Finding the biaxial strain in the (001) plane that gives Mn3SnC (Pm-3m) a desired density

For Mn3SnC (Pm-3m), we searched for the biaxial strain in the (001) plane that brings the density to 8.546 g/cm³, allowing a deviation of 0.020 g/cm³, using PET-OMat-S as implemented in UPET 0.3.1. Runs are available at -2, -1, 0, +1 and +2 % and at no other settings.

Our first calculation was done at 0 %. It yields 8.310 g/cm³. The value so far is too low. Since stretching a crystal usually lowers its density, the next run moved to -1 %, which gave 8.429 g/cm³. The linear estimate based on the last two runs is about -2.0 %. Running at -2 %, the nearest setting on offer, gives 8.546 g/cm³. This meets the target of 8.546 g/cm³ within the tolerance, which concludes the search.